The question addressed here is at which pressure the minimum direct gap of MgF2 (fluorite) reaches 7.624 eV, within 0.040 eV. It is answered by PBE calculations in FLEUR. All values refer to crystal structures that had been relaxed with PBEsol in an earlier step. Calculations can be carried out only at 0, 4, 8 and 16 GPa.

A first calculation at 16 GPa gives 8.048 eV. The search began at an extreme of the available settings. The value obtained there was too high, which leaves only settings on one side. Of these, 8 GPa is taken next and gives 7.636 eV. This value meets the target of 7.624 eV within the tolerance, and no further run is needed.